# What share of P replaced by As gives AlP (zinc blende) the volume per atom we want?

At which share of P replaced by As does the volume per atom of AlP (zinc blende) reach 20.90 Å³, give or take 0.10 Å³? Calculations with LDA in Quantum ESPRESSO can answer that. Results can be obtained for 0, 25, 50, 75 and 100 % and nothing in between.

To begin with, a run at 25 % gives 20.59 Å³. It is too low so far, but one run alone cannot tell us which way to move. A second run at 0 % gives 20.04 Å³. Drawing a straight line through the last two results puts the target near 39 %. We take 50 %, the closest setting on offer, and get 21.17 Å³. The target of 20.90 Å³ turns out to lie in a gap between two neighbouring settings, 25 % and 50 %. Neither result is within the tolerance, so no setting qualifies. The closer one is 50 %, with 21.17 Å³, and a straight-line estimate between them places the target at about 38 %.